The aim is to find the biaxial strain in the (100) plane at which the density of PbS2 (I4/mcm) reaches 6.363 g/cm³, within 0.005 g/cm³. Calculations with r2SCAN in VASP are used to answer this. Calculations are available only at -1, -0.5, 0, +0.5 and +1 %, so the question can be answered only for these settings.

A first calculation is made at 0 % and gives 6.309 g/cm³.

Given that stretching a crystal usually lowers its density, and that the present value is too low, the setting −0.5 % follows. Its result is 6.335 g/cm³.

From a straight line through the latest two points, the target is expected at about −1.04 %. The next run therefore uses −1 %, the closest available setting, and yields 6.361 g/cm³.

That value is acceptable, and the search is complete.